This section identifies which of 11 crystals that contain nitrogen has an estimated Vickers hardness of 18.3 GPa, within 0.5 GPa. The estimated Vickers hardness is calculated for one candidate at a time with PET-MAD-S 1.6 in UPET 0.3.1. Earlier calculations give the bulk modulus of each candidate, as listed in the following table.

| candidate | structure | bulk modulus (GPa) |
|---|---|---|
| Si5SnN8 | Pm | 190 |
| In4PN3 | P-43m | 112 |
| AlGa2As2N | I-4m2 | 91 |
| Al2PN | Pmc2_1 | 133 |
| Al3PN2 | P3m1 | 145 |
| AlGa3In4N8 | P-4 | 164 |
| GeSn5N8 | R-3m | 188 |
| In4Sb2PN | R3m | 55 |
| Al3Ga4N7 | R3m | 194 |
| GaIn4As2N3 | R3m | 89 |
| AlGa2AsN2 | C222_1 | 133 |

In earlier work on crystals that contain nitrogen, crystals with a higher bulk modulus were mostly found to have a higher estimated Vickers hardness. The search uses this tendency to select candidates.

The search begins with AlGa3In4N8, whose estimated Vickers hardness comes out as 12.1 GPa. Since the result is too low, Al3Ga4N7 is chosen next for its higher bulk modulus (194 GPa). Its calculation yields 18.0 GPa. The result matches the target of 18.3 GPa within the tolerance, so this is the crystal that was looked for.